## Finding a given minimum direct gap among crystals that contain aluminium

Candidates: 9 crystals that contain aluminium. Target minimum direct gap 0.519 eV ± 0.100 eV. One calculation per candidate, PBE, SIESTA. Structures relaxed beforehand with LDA.

Table of candidates with mean atomic mass, known in advance:

```
candidate         mean atomic mass (u)
La2AlGaO6 (R-3)                   47.1
TaAlO4 (Pc)                       45.3
ScAl2InN4 (P3m1)                  33.7
ScAl2BN4 (P3m1)                   20.7
TaAlO4 (P-4m2)                    45.3
TaMnAlCo (F-43m)                  80.5
GaAlSb2 (Cm)                      85.1
GaAlSb2 (R3m)                     85.1
Al3BAs4 (R3m)                     48.9
```

For crystals that contain aluminium, earlier results give a trend: where the mean atomic mass is higher, the minimum direct gap is mostly smaller. The choice of candidates follows this. Began with TaMnAlCo, which gives 0.159 eV. Below target, so lower mean atomic mass next: Al3BAs4, mean atomic mass 48.9 u, gives 0.547 eV. Accepted as the crystal looked for. Total: two runs.